The task is to find, among 10 crystals of space group P3m1, a crystal with a minimum direct gap of 2.1 eV give or take 0.1 eV. We work through the candidates one by one, using LDA in GPAW. The structures used here come from an earlier relaxation with PBEsol. The mean atomic mass of the candidates is already available and is listed here.

| candidate | mean atomic mass (u) |
|---|---|
| MgBeO2 | 16.33 |
| Ga3AsP2 | 57.67 |
| Al2AsP | 39.96 |
| Si3SnO8 | 27.58 |
| ScGaIn2As4 | 80.50 |
| GaIn2P3 | 65.38 |
| In6AsP5 | 76.56 |
| Al3AsP2 | 36.30 |
| ZnPbSeS | 95.90 |
| GePb2Te3 | 144.97 |

Earlier results show that, for crystals of space group P3m1, the minimum direct gap is mostly smaller where the mean atomic mass is higher. This is the rule we use to pick candidates.

Starting with Si3SnO8, we find a minimum direct gap of 3.2 eV. That is too high, so next we take a crystal with a higher mean atomic mass: Ga3AsP2, whose mean atomic mass is 57.67 u. It gives 1.1 eV. A linear estimate from the last two results suggests a mean atomic mass of roughly 43.34 u. Al2AsP, with 39.96 u, is the nearest candidate left, and its result is 2.1 eV. With that, this crystal meets the target of 2.1 eV, and no further candidates need checking.